Which of these 16 crystals of two elements has an elastic constant C11 of 224.03 GPa, give or take 20.00 GPa? We go through them one by one, computing the elastic constant C11 with PBEsol in the unnamed plane-wave code.

Here is the volume per atom for each candidate, taken from earlier calculations:

\begin{tabular}{lr}
\hline
candidate & volume per atom (Å³) \\
\hline
TaN (NiAs type) & 10.4 \\
Rh5Mo (P-62m) & 13.7 \\
ThGa12 (Fm-3m) & 21.8 \\
Pd4W (I4/m) & 14.5 \\
NbC (zinc blende) & 13.8 \\
WP2 (P-6m2) & 16.2 \\
V2Ni (antifluorite) & 14.0 \\
MgO (P4\_2/mnm) & 12.4 \\
PdSe (P4\_2/mmc) & 21.4 \\
Th5Sn3 (P6\_3/mcm) & 29.9 \\
Al5Mo (R32) & 15.2 \\
Si11Ge (P3m1) & 20.2 \\
Gd2O3 (P-4m2) & 15.9 \\
Ta3Cu2 (I4/mmm) & 15.3 \\
FeSb3 (Im-3) & 23.1 \\
BaAs (P-6m2) & 34.8 \\
\hline
\end{tabular}

For crystals of two elements, earlier results show that the volume per atom and the elastic constant C11 mostly move in opposite directions, with a larger volume per atom going along with a lower elastic constant C11, and that guides the search.

First up is TaN, which gives 681.68 GPa.

The value lies above the target. A crystal with a larger volume per atom should help, so Th5Sn3 (29.9 Å³) is next, giving 142.89 GPa.

Since that is too low, FeSb3, with a smaller volume per atom of 23.1 Å³, is next. Result: 188.18 GPa.

The linear estimate from the last two results is a volume per atom of about 17.7 Å³. Of those left, WP2 is nearest, with 16.2 Å³, and it comes out at 221.63 GPa.

That settles it: this crystal is the one we were looking for.